## Mean nearest-neighbour distance of NiPdSiGe (Pm) as a function of biaxial strain in the (001) plane

Goal: find the biaxial strain in the (001) plane at which NiPdSiGe (Pm) has a mean nearest-neighbour distance of 2.393 Å, within 0.001 Å. We use PET-OMat-S calculations in UPET 0.3.1. The data set covers 0, +1.5, +3 and +4.5 % and no other settings.

The search begins at 0 %, with a result of 2.384 Å.

The current value is too low. The next setting is +3 %, because stretching a crystal usually moves its atoms apart. The result is 2.393 Å.

This is close enough to 2.393 Å. The search is complete.